Among 10 crystals that contain silicon, one is sought whose effective hole mass equals 0.51 mₑ, to within 0.03 mₑ. Candidates are calculated one after another with PBEsol+D3, using SIESTA.

The table below lists the band gap of every candidate, taken from earlier calculations.

```
candidate                  band gap (eV)
Si4GeSnN8 (Pm)                     2.682
Si4SnC5 (I-4m2)                    1.010
ZnSiN2 (R3m)                       0.880
Ca6Si2SO (C2/m)                    0.547
SiC (zinc blende)                  1.234
ZnSiN2 (Pna2_1)                    3.638
CaSiO3 (cubic perovskite)          3.837
CaSi2O5 (C2/c)                     5.027
SiSnC2 (R3m)                       0.822
SiBPN4 (R3)                        3.959
```

For crystals that contain silicon, the band gap and the effective hole mass have been found to rise together in most cases, which informs the selection of the next candidate.

The search begins with ZnSiN2 (Pna2_1), for which the calculation gives 1.19 mₑ.

Because this value is above the target, the next calculation concerns Si4SnC5, whose band gap is smaller, at 1.010 eV. It returns 0.53 mₑ.

Accordingly, this is the crystal sought, and no further candidates need to be examined.